To find a crystal with a mean nearest-neighbour distance of 2.5554 Å, within 0.0300 Å, among 14 crystals that contain boron, the candidates are calculated successively with PET-OMat-S in UPET 0.3.1. The mean atomic mass of each candidate, already known, is listed in the following table.

```
candidate  structure  mean atomic mass (u)
AlB3Sb2P2         Pm                 45.61
CaB6           Pm-3m                 14.99
NiB             Cmcm                 34.75
Sc3B5As8          Pm                 49.27
GaInB6Sb8       Amm2                 76.47
Ni2BC         P2_1/m                 35.05
AlBSb2         P-4m2                 70.33
AlGa2B2P5        R3m                 34.29
TiFeB2        Pmn2_1                 31.33
CoRuB2         I-4m2                 45.41
CeB3C3           R3m                 29.80
CrFeB4         P-6m2                 25.18
CaTiB4C4        P4/m                 17.92
GaIn2BSb4         Pm                 99.65
```

Earlier results for crystals that contain boron show that those with a higher mean atomic mass mostly have a larger mean nearest-neighbour distance, and this guides the choice of candidates.

1. For GaInB6Sb8, the first candidate, the calculation yields 2.3568 Å.
2. Since the value falls short of the target, the next candidate should have a higher mean atomic mass. The choice falls on GaIn2BSb4 (99.65 u), which gives 2.5531 Å.

This crystal thus satisfies the criterion, and the search ends here.